# Finding the strain along [001] under uniaxial stress that gives B8SbAsP6 (Amm2) a target volume per atom

Using PBEsol in VASP 6.6.1, we looked for the strain along [001] under uniaxial stress at which the volume per atom of B8SbAsP6 (Amm2) equals 12.30 Å³ to within 0.01 Å³. The calculations can only be carried out at -3.6, -2.4, -1.2 and 0 %, so the answer has to come from among these settings.

A first run at −3.6 % comes out at 12.22 Å³.

Our current value is too low. Physics points the way here: stretching a crystal usually gives it more volume. Following that, we moved to −1.2 % and obtained 12.38 Å³.

A linear estimate based on the last two runs suggests about −2.4 %, so the next run is at −2.4 %, which comes out at 12.30 Å³.

That is close enough to the target of 12.30 Å³, and no further runs are needed.